The question here was which of the 12 crystals of space group C2 reaches a band gap of 0.865 eV to within 0.100 eV. I used AM05 in VASP and calculated the candidates one after the other. All structures were taken from an earlier relaxation with PBEsol.

Since the mean atomic mass was already available for all candidates, I collected it in this table.

```
candidate      mean atomic mass (u)
AuPdSn6Bi2                      143
ScInSi2O7                        30
In5Sn                           115
LuScSi2O7                        35
Si3Ge3N8                         30
AlGa2In3As6                      80
Al2Cu2Te3S                       74
In5As3N2                         83
AlGaIn4Sb2As4                    92
Cu2B2Te3S                        70
ZrHf2Si2GeN8                     49
CuAuSn6Bi2                      139
```

My choice was guided by a trend in earlier results for crystals of space group C2: those with a higher mean atomic mass mostly have a smaller band gap.

1. I began the search with Si3Ge3N8 and obtained 3.000 eV.
2. This was too high, so I chose a crystal with a higher mean atomic mass next: AlGa2In3As6, whose mean atomic mass is 80 u. It gave 0.181 eV.
3. From a linear estimate based on the last two results, the target should lie near a mean atomic mass of 68 u. The closest remaining candidate was Cu2B2Te3S, at 70 u, which gave 0.802 eV.

I took this crystal as the answer, having made three runs.